Calculations with CP2K at the PBE+D3(BJ) level were carried out candidate by candidate to find which of 14 crystals that contain oxygen has a mean nearest-neighbour distance of 2.367 Å within 0.050 Å.

Each candidate's mean atomic mass, known in advance, is listed below.

| candidate | mean atomic mass (u) |
|---|---|
| AlGaIn2O6 (R3) | 42.2 |
| SrSnO3 (Imma) | 50.9 |
| CeO2 (fluorite) | 57.4 |
| Cs6IBrO2 (P4/mmm) | 103.6 |
| Bi2SeO2 (I4/mmm) | 105.8 |
| GaInCdO4 (R3m) | 51.6 |
| SiGeO4 (Cmmm) | 27.5 |
| MgZn2O3 (P6_3mc) | 33.8 |
| Ba2SO (P4/mmm) | 80.7 |
| Ca4SbPO (I4mm) | 47.0 |
| Na3PN2O6 (Imm2) | 18.7 |
| MgO (Pm-3n) | 20.2 |
| Mg2Zn3O5 (I-4m2) | 32.5 |
| Al2O3 (R-3c) | 20.4 |

Earlier results for crystals that contain oxygen show that those with a higher mean atomic mass mostly have a larger mean nearest-neighbour distance. This guides the choice among the candidates. Calculated first, MgO has a mean nearest-neighbour distance of 2.000 Å. Being too low, this led us to a candidate with a higher mean atomic mass, namely AlGaIn2O6 (42.2 u), for which the calculation gives 1.977 Å. The result for AlGaIn2O6 runs counter to the rule of thumb and lies further from the target, so the mean atomic mass does not settle the matter by itself. With the result below the target, we turned to CeO2, whose mean atomic mass of 57.4 u is higher, and found 2.358 Å. With this result, the search has found the crystal it was looking for, after three runs.